## Band gap of LuVO4 (I4_1/amd) as a function of strain along [001] under uniaxial stress

For LuVO4 (I4_1/amd), we look for the strain along [001] under uniaxial stress that brings the band gap to 3.28 eV, to within 0.01 eV, using r2SCAN calculations in the unnamed code. The available settings are limited to 0, +1.5, +3 and +4.5 %.

First up is 0 %, giving 3.32 eV.

Run one used an extreme setting, and its value was too high. That leaves settings on one side only, and +3 % comes next, giving 3.24 eV.

Using a straight line through the two latest runs, the estimate is about +1.5 %. The nearest setting available is +1.5 %. Result: 3.28 eV.

That is within tolerance of the target, so the search stops here after three runs.